The goal is a transverse speed of sound of 3.42 km/s, within 0.08 km/s. There are 12 crystals that contain tin to choose from, and each is calculated with PBEsol in the unnamed code only when needed. For each candidate, the mean nearest-neighbour distance was obtained in earlier calculations. The values are collected here.

```
candidate            mean nearest-neighbour distance (Å)
SrCaSn2O6 (P4/mmm)                                2.1815
Ni3AuSn2 (P6/mmm)                                 2.5825
GeSn2Se4 (C2/m)                                   2.7394
GeSnO4 (P-42_1m)                                  1.9261
Ge2SnS3 (P-3m1)                                   2.7134
Hf2GeSn (R3m)                                     2.7542
Mg3ZnSn2O8 (R-3m)                                 2.0062
Sn3PbSe2S2 (P4/mmm)                               2.9421
Sc2GeSnO7 (Cm)                                    1.8782
AlFe2Sn (Heusler)                                 2.5633
BaCuSn3 (I4mm)                                    2.8187
GeSn2C (P3m1)                                     2.3424
```

Among crystals that contain tin, earlier results show that a larger mean nearest-neighbour distance mostly goes with a lower transverse speed of sound. We use this to choose the next candidate.

1. Starting with GeSnO4, the result is 4.00 km/s.
2. Too high. A larger mean nearest-neighbour distance is needed, so SrCaSn2O6 (2.1815 Å) is next, giving 3.91 km/s.
3. That is too high, so the next candidate should have a larger mean nearest-neighbour distance: AlFe2Sn, with 2.5633 Å. It gives 3.43 km/s.

At 3.43 km/s, AlFe2Sn meets the target, and the search ends after three runs.